## Finding the share of Zr replaced by Hf that gives ZrN (rock salt) the wanted density

At which share of Zr replaced by Hf does the density of ZrN (rock salt) come to 7.26 g/cm³, within 0.30 g/cm³? We answer this with calculations using revTPSS in VASP. Calculations were possible only at 0, 25, 50, 75 and 100 %.

Starting with 100 %, we get 13.92 g/cm³. With the first run at an extreme setting and its value too high, every remaining setting lies on one side of it. Of these, we take 75 % next, and it gives 12.20 g/cm³. A straight line through the last two runs reaches the target at about 3 %. The nearest available setting is 0 %, which gives 7.26 g/cm³. That meets the target: at 0 % the value is 7.26 g/cm³, after three runs in total.